For SiC (zinc blende), a volume per atom of 10.43 Å³ is wanted, within 0.01 Å³. The biaxial strain in the (110) plane that gives it is found from r2SCAN calculations in the unnamed code. Runs are possible only at 0, +0.5, +1 and +1.5 %.

The starting point is 0 %. There, 10.33 Å³ is found. +1 % is chosen next. The reason is that the current value is too low and stretching a crystal usually gives it more volume. The run at +1 % gives 10.51 Å³. The target is placed at about +0.56 % by a straight line through the last two runs. The run at +0.5 %, the nearest setting, gives 10.42 Å³. This is within the tolerance, and the search ends.